Tuning the maximum zone-centre phonon frequency without LO shift of KPb2PCl2 (P-6m2) by pressure

To determine the pressure that gives KPb2PCl2 (P-6m2) a maximum zone-centre phonon frequency without LO shift of 261.16 cm⁻¹ (within 2.00 cm⁻¹), I performed calculations with PBEsol in VASP. The available data are limited to the settings 0, 2, 4, 6 and 8 GPa.

The first run, at 8 GPa, gives 282.70 cm⁻¹. I began at one end of the range of settings, and the result there was too high. All remaining candidates lie on the opposite side, so the second run uses 4 GPa. It gives 261.82 cm⁻¹. This lies within the tolerance of the target, so I end the search here, after two runs.